Calculations with r2SCAN in VASP 6.6.1 are used to identify, among 9 crystals that contain phosphorus, a crystal with a Debye temperature of 304.6 K, within 8.0 K. Candidates are taken one at a time. The table below lists each candidate together with its mean atomic mass, which is already known.

| candidate | structure | mean atomic mass (u) |
|---|---|---|
| InP | zinc blende | 72.9 |
| Cu3PSe4 | P-43m | 67.2 |
| CdSnP2 | I-42d | 73.3 |
| In4Sb3P | P-43m | 106.9 |
| Al3P2N | I-4m2 | 26.2 |
| In2AsP | Pmm2 | 83.9 |
| In3P2N | P3m1 | 70.1 |
| Y3ScP4 | Pm-3m | 54.4 |
| In3AsP2 | I-4m2 | 80.2 |

For crystals that contain phosphorus, a higher mean atomic mass has in earlier results usually been accompanied by a lower Debye temperature. The next candidate was selected accordingly.

The first calculation, for In3AsP2, yields a Debye temperature of 283.9 K. This result is too low, so a crystal with a lower mean atomic mass is taken next: CdSnP2, with 73.3 u. It gives 291.2 K. By a straight line through the last two points, the target corresponds to a mean atomic mass of about 60.6 u. Y3ScP4, with 54.4 u, is the closest of the remaining crystals and gives 466.1 K. A straight line through the last two results puts the target at a mean atomic mass of about 71.9 u. Of the remaining candidates, InP comes nearest, with 72.9 u, and gives 305.8 K. This crystal is therefore the one sought.